Which of 14 crystals of four elements has a maximum zone-centre phonon frequency without LO shift of 611.0 cm⁻¹, within 20.0 cm⁻¹? To answer this, the maximum zone-centre phonon frequency without LO shift is computed for each candidate in turn, with SevenNet-l3i5 in SevenNet.

For each candidate, the volume per atom has been determined in earlier calculations:

```json
[
  {"candidate": "Cd2AuPtGe2 (R-3m)", "volume per atom (Å³)": 21.90},
  {"candidate": "CoNiIrSi6 (Imm2)", "volume per atom (Å³)": 13.85},
  {"candidate": "HfTa3C2N2 (P3m1)", "volume per atom (Å³)": 11.68},
  {"candidate": "Al2GaIn2P5 (R3m)", "volume per atom (Å³)": 22.90},
  {"candidate": "GaCoCuSb (Pmc2_1)", "volume per atom (Å³)": 15.78},
  {"candidate": "Ba2NbBiO6 (Pmm2)", "volume per atom (Å³)": 18.37},
  {"candidate": "HfNbCN (P3m1)", "volume per atom (Å³)": 11.74},
  {"candidate": "Mn2ZnNi4Si (R-3m)", "volume per atom (Å³)": 11.70},
  {"candidate": "Ga2NiSe2S2 (C2)", "volume per atom (Å³)": 22.30},
  {"candidate": "Na3CaYSe4 (P-43m)", "volume per atom (Å³)": 31.47},
  {"candidate": "HfRuPb2O6 (P4/mmm)", "volume per atom (Å³)": 13.55},
  {"candidate": "BaHf2PbO6 (P4/mmm)", "volume per atom (Å³)": 14.61},
  {"candidate": "AlInCuO4 (R3m)", "volume per atom (Å³)": 11.55},
  {"candidate": "W2SiGeO8 (I-4)", "volume per atom (Å³)": 10.26}
]
```

Previous results for crystals of four elements show volume per atom and maximum zone-centre phonon frequency without LO shift varying in opposite directions in most cases, those with a larger volume per atom having a lower maximum zone-centre phonon frequency without LO shift. This was used to direct the search. For the first candidate, Cd2AuPtGe2, the maximum zone-centre phonon frequency without LO shift comes out as 137.0 cm⁻¹. To raise the result, a candidate with a smaller volume per atom is selected: W2SiGeO8 (10.26 Å³), giving 772.7 cm⁻¹. A linear estimate based on the two most recent results suggests a volume per atom near 13.22 Å³. Calculated next is HfRuPb2O6, the nearest remaining at 13.55 Å³, giving 755.5 cm⁻¹. Since the result is too high, GaCoCuSb is chosen next for its larger volume per atom of 15.78 Å³. Its calculated value is 215.5 cm⁻¹. A linear estimate from the last two results places the target near a volume per atom of 14.15 Å³. The closest remaining candidate is CoNiIrSi6 (13.85 Å³), which gives 357.4 cm⁻¹. The search ended without a result. On the evidence of the computed values and the rule that guided the selection, the sought crystal would have a volume per atom between 13.55 Å³ and 13.85 Å³, but none of the remaining untried candidates falls within that range. The closest value obtained was that of HfRuPb2O6, at 755.5 cm⁻¹.